## Matching a target work function within a set of films that contain zirconium

The task is to find, among 17 films that contain zirconium, a crystal with a work function of 3.385 eV, within 0.060 eV. Each candidate is calculated in turn with PBEsol in VASP.

Here is the mean nearest-neighbour distance of each candidate, as found in earlier calculations.

| candidate | crystal structure | film | mean nearest-neighbour distance (Å) |
|---|---|---|---|
| Zr2HfN3(10-10) | P-3m1 | 11.1 Å | 2.1639 |
| ZrIr2MoSi2(010) | Pmc2_1 | 7.2 Å | 2.4594 |
| ZrN(110) | rock salt | 9.7 Å | 2.2017 |
| ZrCuSiP(100) | P4/nmm | 3.6 Å | 2.3641 |
| Zr2Hf3N5(010) | Immm | 9.0 Å | 2.1800 |
| ZrAlC2(110) | P4/mmm | 9.1 Å | 2.1708 |
| ZrWC2(11-20) | P-6m2 | 9.1 Å | 2.1272 |
| ZrTiNbN3(010) | Imm2 | 6.6 Å | 2.1073 |
| ZrVWC2(11-20) | R3m | 7.7 Å | 2.0458 |
| ZrAl2(10-10) | P6_3/mmc | 9.1 Å | 2.7302 |
| ZrBeSi(11-20) | P6_3/mmc | 3.7 Å | 2.3404 |
| Zr5HfN6(010) | C2/m | 9.6 Å | 2.1918 |
| MgZr3(111) | Cu3Au type | 7.7 Å | 3.0329 |
| ZrTiSi2(100) | Pmn2_1 | 9.2 Å | 2.4958 |
| ZrC(001) | rock salt | 11.7 Å | 2.2900 |
| ZrTiN2(010) | C2/m | 4.7 Å | 2.0946 |
| Zr2Hf2CN3(11-20) | P-3m1 | 4.7 Å | 2.1123 |

Among films that contain zirconium, a larger mean nearest-neighbour distance has mostly gone with a larger work function in earlier results, which helps us decide what to try. We start with ZrC(001), whose work function comes out as 4.195 eV. Since the result is above the target, we pick a crystal with a smaller mean nearest-neighbour distance, namely ZrTiN2(010) (2.0946 Å). It gives 3.078 eV. A linear estimate from the last two results points to a mean nearest-neighbour distance near 2.1483 Å. Among those left, Zr2HfN3(10-10) is closest with 2.1639 Å, and its result is 3.834 eV. From a straight line through the last two points, the target should sit at a mean nearest-neighbour distance of about 2.1227 Å. ZrWC2(11-20), at 2.1272 Å, is the closest one left and gives 3.418 eV. With this result within the tolerance, we have found our crystal after four runs in total.